Determination of the strain along [001] under uniaxial stress at which BaLiF3 (cubic perovskite) attains a specified minimum direct gap

At what strain along [001] under uniaxial stress does the minimum direct gap of BaLiF3 (cubic perovskite) reach 7.339 eV, within 0.010 eV? Calculations with r2SCAN in Quantum ESPRESSO are used to answer this. The calculations start from structures relaxed beforehand with PBEsol. Only the settings 0, +1, +2 and +3 % may be used for the runs.

The initial run is made at 0 % and gives 7.491 eV. At the extreme setting used first, the value was too high. This leaves only the settings on one side to be tried. The run at +2 % gives 7.336 eV. This falls within the tolerance of the target, so the search ends. An interpolation between the runs places the exact value of 7.339 eV at about +1.96 %.